### A search among crystals of three elements for a crystal with a given band gap

Which of 10 crystals of three elements has a band gap of 3.856 eV, within 0.200 eV? We calculate the band gap one candidate at a time with HSEsol in VASP. The crystal structures used here had been relaxed beforehand with a different method, PBEsol. The mean atomic mass is already known for every candidate and is listed in the table below.

| candidate | mean atomic mass (u) |
|---|---|
| Al2CdS4 (I-4) | 42.09 |
| PbClF (P4/nmm) | 87.22 |
| AlIn3P4 (P3m1) | 61.92 |
| ScInN2 (Pmm2) | 46.95 |
| GaIn3N4 (P-43m) | 58.78 |
| ScAlO3 (R3) | 23.99 |
| Li2HF (C2/m) | 8.47 |
| FeSbS (P2_1/c) | 69.89 |
| Ga3InO6 (R3) | 42.00 |
| Al3Sb2N (P3m1) | 56.41 |

Previous results for crystals of three elements suggest that their band gap mostly falls as the mean atomic mass rises, being smaller where the mean atomic mass is higher. This relation guided which candidates were tried. The search starts with Al3Sb2N, for which the band gap is 0.000 eV. With the result too low, the search moves to Li2HF, whose mean atomic mass of 8.47 u is lower, and obtains 6.133 eV. From the last two results, a linear estimate suggests a mean atomic mass of about 26.27 u. Among the remaining crystals, ScAlO3 (23.99 u) lies nearest and gives 6.259 eV. The result for ScAlO3 runs against the rule of thumb and away from the target, indicating that the mean atomic mass does not fully determine it. The search proceeds. With the result too high, the search moves to ScInN2, whose mean atomic mass of 46.95 u is higher, and obtains 2.445 eV. Following a linear estimate of about 38.46 u for the mean atomic mass, we choose Ga3InO6, the closest remaining candidate at 42.00 u, and obtain 3.784 eV. This crystal therefore meets the target of 3.856 eV, which completes the search after five runs.